### Matching a wanted Grüneisen parameter across crystals of space group I-42d

Among 11 crystals of space group I-42d, one with a Grüneisen parameter of 0.63 within 0.02 is sought. PBEsol calculations in VASP 6.6.1, one candidate at a time.

Earlier calculations give the shear modulus of each candidate:

```
candidate,shear modulus (GPa)
GeS2,14
ZnSiAs2,44
CuGeP2,19
MgSiAs2,27
AlAgSe2,18
ZnGeAs2,40
LiInTe2,10
Be2TeSe,46
CdGeAs2,29
LiGaS2,21
CuInS2,27
```

Among crystals of space group I-42d, those with a higher shear modulus have mostly had a larger Grüneisen parameter in earlier results, which guides the search.

ZnGeAs2 first. Its Grüneisen parameter comes out as 0.73.

The value is above the target, so the next candidate has a lower shear modulus. This is CdGeAs2 (29 GPa), which gives 0.62.

Match found after two runs: this crystal meets 0.63 within tolerance.